Selecting from crystals of four elements by band gap

The search covers 10 crystals of four elements, and ends when a candidate with a band gap of 0.26 eV, within 0.06 eV, is found. Each WC calculation is done in Quantum ESPRESSO 7.5. Before these calculations, the structures had been relaxed using PBEsol. The table below gives the known mean atomic mass of every candidate.

| candidate | mean atomic mass (u) |
|---|---|
| Fe2RuBiO6 (R3) | 51.8 |
| CuIrSbAs (P3m1) | 113.1 |
| SrGeCO (P3m1) | 47.1 |
| Be2Cd3TeS4 (I-4m2) | 61.1 |
| Sr2SiCN4 (C2/m) | 33.9 |
| AlGa2SbAs2 (I-4m2) | 73.0 |
| Mg3ZnSe3S (Amm2) | 50.9 |
| BaSrSnO4 (Cmc2_1) | 58.2 |
| TaNbCN (R3m) | 75.0 |
| Na2Zn2SeC (P4mm) | 44.6 |

For crystals of four elements, previous results suggest that the band gap is mostly smaller when the mean atomic mass is higher, and the candidates are chosen with this in mind. BaSrSnO4 is tried first and gives 2.75 eV. The value is above the target. The next candidate has a higher mean atomic mass: CuIrSbAs, at 113.1 u, which gives 0.00 eV. Too low, so TaNbCN is chosen next for its lower mean atomic mass of 75.0 u. Its result is 0.00 eV. Since this lies below the target, the next candidate is AlGa2SbAs2, with a lower mean atomic mass of 73.0 u. It gives 0.22 eV. That matches the target of 0.26 eV, and the search stops after four runs.